Which biaxial strain in the (10-10) plane brings the minimum direct gap of MgCdSn2O6 (R3) to 1.83 eV? We accept results within 0.01 eV. Each run is done with VASP at the PBEsol level. Runs are only possible at -0.75, 0, +0.75 and +1.5 %.

The search begins at 0 %, with a result of 1.81 eV.

The result lies below the target. A second run at +0.75 % should show the direction. It gives 1.76 eV.

The last step went the wrong way. The next run is on the other side, at -0.75 %. It gives 1.83 eV.

That is within the tolerance of the target. The search ends here.